Which of the crystals of three elements has the wanted density

The question is which of 8 crystals of three elements has a density of 5.0 g/cm³, within 0.3 g/cm³. The density is calculated with optB88-vdW in CP2K, one candidate at a time.

What is known beforehand is the mean atomic mass of each candidate, as given below.

| candidate | mean atomic mass (u) |
|---|---|
| TiSeS (P3m1) | 53.0 |
| AuPdSi2 (Cmcm) | 89.9 |
| MoTeSe (P6_3mc) | 100.8 |
| WMoS4 (Pmma) | 68.0 |
| Ti3Se5S (P3m1) | 63.4 |
| ZrWN2 (R-3m) | 75.8 |
| Ta2RuN3 (P-6) | 84.2 |
| SnSiO4 (Cc) | 35.1 |

The choice is guided by earlier results for crystals of three elements, in which the mean atomic mass and the density mostly rise together.

First to be calculated is AuPdSi2, which comes out at 8.9 g/cm³.

That is too high, so a crystal with a lower mean atomic mass is chosen next: Ti3Se5S, whose mean atomic mass is 63.4 u. It gives 4.8 g/cm³.

This meets the target of 5.0 g/cm³ within the tolerance, so this crystal is the match, after two runs.